The task is to identify, among 8 crystals that contain arsenic, one with a maximum zone-centre phonon frequency without LO shift of 276 cm⁻¹ within 4 cm⁻¹. Calculations with PET-OMat-S in UPET 0.3.1 are carried out for one candidate at a time. For each candidate, the mean nearest-neighbour distance has been determined in earlier calculations. These values are as follows.

\begin{tabular}{lrr}
\hline
candidate & structure & mean nearest-neighbour distance (Å) \\
\hline
In6Sb3As2P & P3m1 & 2.7259 \\
Rb6AsP & P-6m2 & 3.5319 \\
Al5As4P & Imm2 & 2.4438 \\
VCo2MoAs4 & P-6m2 & 2.4172 \\
Mn3Cu3AsP2 & P-62m & 2.3850 \\
AlGaInAs3 & Imm2 & 2.5249 \\
AlGa5As3P3 & Pmm2 & 2.4299 \\
ZnAl4As4Se & R3m & 2.4596 \\
\hline
\end{tabular}

The choice among the candidates draws on earlier results for crystals that contain arsenic, in which those with a larger mean nearest-neighbour distance mostly have a lower maximum zone-centre phonon frequency without LO shift.

The search started from AlGaInAs3, for which the calculated maximum zone-centre phonon frequency without LO shift is 348 cm⁻¹.

As the value is too high, the search moved to a larger mean nearest-neighbour distance, taking In6Sb3As2P (2.7259 Å). The outcome was 281 cm⁻¹.

Because the result is too high, a candidate with a larger mean nearest-neighbour distance followed, namely Rb6AsP with 3.5319 Å. The calculated value is 129 cm⁻¹.

The search is complete, and it has not produced a match. Taking the results to date and the guiding rule into account, the mean nearest-neighbour distance of the wanted crystal should be between 2.7259 Å and 3.5319 Å. The untried candidates do not include any with a value in that interval. The closest result obtained was 281 cm⁻¹, for In6Sb3As2P.